### Searching crystals that contain platinum for a chosen Debye temperature

The question is which of 14 crystals that contain platinum has a Debye temperature of 398.65 K, within 8.00 K. We calculate the Debye temperature one candidate at a time, with PET-OMat-S in UPET 0.3.1. For every candidate we already have the mean atomic mass, and the table gives it.

```
candidate	mean atomic mass (u)
Hf2PdPtSiGe (Pmm2)	126.53
Al3PtRhRu (P4mm)	80.00
TaPt3 (Cu3Au type)	191.55
AgPt (R-3m)	151.48
TiNbAl3PtRu4 (Amm2)	82.11
MnFe2Ni5Pt4 (Pmm2)	103.37
NiPdPtRu (Pmmm)	115.32
PdPt3Si3Ge (Pm)	106.07
MnPtGe (P6_3/mmc)	107.55
Fe3Ni2Pt (P4/mmm)	80.00
Fe2Ni4PtIr (Pmm2)	91.72
CoCu5Pt (Cm)	81.68
Fe2Co7Pt (P3m1)	71.93
MnNi2Pt3Ru2 (Cmmm)	119.96
```

For crystals that contain platinum, earlier results suggest that where the mean atomic mass is higher, the Debye temperature is mostly lower. That points us toward the next candidate. For Al3PtRhRu, the first candidate, the Debye temperature is 429.54 K. Since the value is too high, we pick a candidate with a higher mean atomic mass. That is Fe2Ni4PtIr, at 91.72 u, which yields 396.61 K. That settles it: Fe2Ni4PtIr, at 396.61 K, meets the target after two runs.